Our task is to find a crystal. It should have a Debye temperature of 400.4 K, within 10.0 K. The candidates are 11 crystals that contain silicon, and we calculate them one by one with MACE-MPA-0 in MACE 0.3.16. Each candidate has a known mean atomic mass. The following table lists them.

\begin{tabular}{lrr}
\hline
candidate & structure & mean atomic mass (u) \\
\hline
Si4GeSn & Cm & 50.6 \\
HfMoSi4 & P4/mmm & 64.5 \\
CoPtSi4 & R-3m & 61.1 \\
YNbSi2O8 & I-4m2 & 30.5 \\
CoNiPd2Si4 & Pm & 55.4 \\
Zr2TiSiO8 & C2/m & 32.2 \\
Hf2Co3Si3Ge & Amm2 & 76.7 \\
K2Si2O5 & I4\_1/a & 23.8 \\
Y2Re4Si2BC & C2/m & 100.2 \\
TiSiO4 & P-3m1 & 23.3 \\
NiPd2IrSi4 & Pm & 72.0 \\
\hline
\end{tabular}

Earlier results for crystals that contain silicon show a trend. Those with a higher mean atomic mass mostly have a lower Debye temperature. We use this to guide our choice.

The search starts at Zr2TiSiO8. There the Debye temperature is 695.0 K. The target is lower than this. We move to a crystal with a higher mean atomic mass. That is Hf2Co3Si3Ge, at 76.7 u. The result is 343.9 K. A straight line through the last two results puts the target at a mean atomic mass of about 69.5 u. Of the remaining candidates, NiPd2IrSi4 comes nearest (72.0 u), and it gives 394.5 K. This crystal is the one we wanted. The search ends after three runs.